Search over biaxial strain in the (0001) plane for BaMnO3 (P6_3/mmc). Target in-plane stress: −3.494 GPa within 0.300 GPa. Each run is a PBEsol calculation in GPAW 26.7.0. The available settings are -1.5, -0.75, +0.75 and +1.5 %. No others can be run.

Run 1, at −0.75 %: −1.714 GPa.

The value so far is too high. It is known that more stretching needs more tensile stress. So the next setting is −1.5 %. It gives −3.573 GPa.

The value is within the tolerance. The target was −3.494 GPa. Runs made: two runs.